Tuning the mean nearest-neighbour distance of Zn2CdHgS4 (P3m1) by share of Zn replaced by Be

To establish the share of Zn replaced by Be at which the mean nearest-neighbour distance of Zn2CdHgS4 (P3m1) equaled 2.4326 Å to within 0.0090 Å, a series of PBE calculations was run in GPAW. Only the settings 0, 33.3, 50, 83.3 and 100 % were available for the calculations.

The search began at 83.3 %, which gave 2.2851 Å. The first value was too low. To find the direction of change, a run at 50 % was added, yielding 2.3196 Å. The previous step moved toward the target without reaching it. A run further along, at 0 %, yielded 2.4307 Å. This met the target of 2.4326 Å within the tolerance, completing the search after three runs.